This section seeks the biaxial strain in the (0001) plane that brings the volume per atom of CdSe (wurtzite) to 27.2 Å³, within 0.1 Å³. The calculations are done with Stillinger-Weber in LAMMPS. Within this work, runs are possible at -3, -2, -1 and 0 % and at no other settings.

First, -3 % is tried, giving 26.5 Å³. It is known that stretching a crystal usually gives it more volume. With the present value too low, the next run therefore uses -2 %, which yields 26.9 Å³.

From a straight line through the last two points, about -1.2 % should reach the target. Running at the nearest setting, -1 %, gives 27.3 Å³. This is within the tolerance, so the search ends here.